Share of C replaced by P required for a given lattice parameter c of TaSiC2 (P3m1)

For TaSiC2 (P3m1), the share of C replaced by P is varied until the lattice parameter c equals 5.62 Å within 0.02 Å. Each run uses PBEsol in VASP. Only the settings 0, 5.56, 12.5 and 25 % are accessible to the calculations.

Starting point: 5.56 %, with a result of 5.57 Å. The result falls short of the target, and one run gives no direction. The second run, at 12.5 %, yields 5.63 Å. This is within the tolerance of the target, and the search stops after two runs. Between the runs, the interpolated setting for exactly 5.62 Å is about 11.34 %.